On the biaxial strain in the (11-20) plane required for a given Fermi velocity of VMoC (P3m1)

For VMoC (P3m1), the biaxial strain in the (11-20) plane is sought at which the Fermi velocity comes to 4.607 ×10⁵ m/s, within 0.009 ×10⁵ m/s. Each run is a calculation with rev-vdW-DF2 in CP2K. The set of settings at which calculations were possible is limited to -1, -0.5, 0, +0.5 and +1 %.

Calculated at 0 %, the value is 4.573 ×10⁵ m/s. The value lies below the target. To establish the direction in which to proceed, a second run is made at +0.5 %, with the result 4.521 ×10⁵ m/s.

A linear estimate from the last two runs places the target near −0.33 %. The closest setting that can be used is −0.5 %, and there the value is 4.613 ×10⁵ m/s. The target is thus reached within the tolerance, and the search ends here.

The runs described above are collected in the following table, in the order in which they were carried out.

```
strain (%)	mean Fermi velocity (×10⁵ m/s)
0	4.573
0.5	4.521
-0.5	4.613
```